Finding the biaxial strain in the (0001) plane at which Al2Ga3In3As8 (P3m1) reaches a given mean nearest-neighbour distance

Calculations with PBE in GPAW are used to find a biaxial strain in the (0001) plane for Al2Ga3In3As8 (P3m1). At that setting, the mean nearest-neighbour distance should equal 2.518 Å within 0.002 Å. The choice of setting is limited. A run can be made at -2.4, -1.2, 0, +1.2 and +2.4 % only.

The first setting is 0 %. It gives 2.533 Å.

So far the result is too high. It is known that stretching a crystal usually moves its atoms apart. The search therefore moves to −2.4 %. The value there is 2.513 Å.

The target is enclosed by the runs at −2.4 % and 0 %. We therefore try −1.2 %, between them, and obtain 2.525 Å.

Neither −2.4 % nor −1.2 % gives a result within the tolerance, although the target of 2.518 Å lies between them. No other setting lies in between. The closest result is 2.513 Å, from −2.4 %. A straight line between the two points meets the target near −1.9 %.